### Screening of crystals that contain oxygen for a chosen cohesive energy

Which of 8 crystals that contain oxygen comes to a cohesive energy of 4.31 eV/atom, within 0.10 eV/atom? Calculations with PBEsol in the unnamed plane-wave code, made one candidate at a time, answer this.

The following table gives the known mean atomic mass for every candidate.

| candidate | structure | mean atomic mass (u) |
|---|---|---|
| Ta2O5 | Pbam | 63 |
| Hf2N2O | C2/m | 80 |
| BaTaO3 | Pm-3m | 73 |
| Ta2O5 | Cmmm | 63 |
| Li2O | antifluorite | 10 |
| ScOF | P2_1/c | 27 |
| TiOF2 | P4_2/mmc | 25 |
| ZrSiO | P4/nmm | 45 |

For crystals that contain oxygen, earlier results indicate that the cohesive energy is mostly higher where the mean atomic mass is higher. I chose the candidates accordingly.

1. A first calculation for Hf2N2O gave 7.91 eV/atom.
2. With the result too high, a lower mean atomic mass was called for, and TiOF2 (25 u) came next, giving 6.18 eV/atom.
3. The value was too high. Li2O has a lower mean atomic mass (10 u) and gave 4.12 eV/atom.

I found no crystal that meets the target of 4.31 eV/atom. Judging by the values obtained and by the rule used to choose candidates, the sought crystal would have a mean atomic mass from 10 u to 25 u. None of the candidates not yet computed lies in this interval. Of those computed, Li2O came closest, with 4.12 eV/atom.